Task: search 12 crystals of space group R-3m for a net spin moment per atom of 1.01 μB within 0.04 μB, running r2SCAN+rVV10 in VASP for one candidate at a time. Start from mean nearest-neighbour distance, known for each candidate from earlier calculations.

```
candidate	mean nearest-neighbour distance (Å)
MnS2	2.337
CoCl2	2.426
Li3Ni3RuO8	1.959
TaVO4	2.064
NiBr2	2.537
Y2Al3Fe	2.855
Lu2Al3Fe	2.799
Li3VNi3O8	1.940
NiCl2	2.387
FeNi3	2.473
TiTaO4	2.072
FeCl2	2.450
```

Earlier results for crystals of space group R-3m show that a larger mean nearest-neighbour distance mostly goes with a larger net spin moment per atom. This guides the choice.

1. Candidate 1 is Li3Ni3RuO8, which gives 0.29 μB.
2. Since the value is too low, FeNi3 follows, its mean nearest-neighbour distance being larger at 2.473 Å. It yields 1.23 μB.
3. Linear estimate from the last two results: a mean nearest-neighbour distance of about 2.353 Å. The closest remaining candidate is MnS2, at 2.337 Å. It gives 1.00 μB.

This is the crystal sought, found after three runs.